Search over strain along [110] under uniaxial stress for a specified mean nearest-neighbour distance of SiC (zinc blende)

The question is at which strain along [110] under uniaxial stress the mean nearest-neighbour distance of SiC (zinc blende) reaches 1.881 Å, within 0.001 Å. Calculations with PBEsol in VASP 6.6.1 are used to answer it. No settings other than -2.4, -1.6, -0.8 and 0 % could be computed in this series.

The initial run at 0 % returned 1.888 Å. The present result is too high, and because stretching a crystal usually moves its atoms apart, the appropriate side of the range is clear. The next run, at -0.8 %, returned 1.881 Å. The target is thus met within the tolerance, and the search concludes.